Using CP2K 2026.2 with PBE, we search for the biaxial strain in the (0001) plane at which ReO3 (P6_322) reaches a density of 8.81 g/cm³, within 0.03 g/cm³. Calculations are available only at the following settings: -3, -1.5, 0, +1.5 and +3 %.

The search begins at 0 %, where the result is 8.46 g/cm³. The value so far is too low. Since stretching a crystal usually lowers its density, the next setting should lie on the side this indicates, so we try -1.5 %. It gives 8.63 g/cm³. From a straight line through the two most recent results, the target lies at about -3.1 %. So the next run is at -3 %, the nearest available setting. It gives 8.80 g/cm³. With this, the target of 8.81 g/cm³ is met within the tolerance, and the search is complete.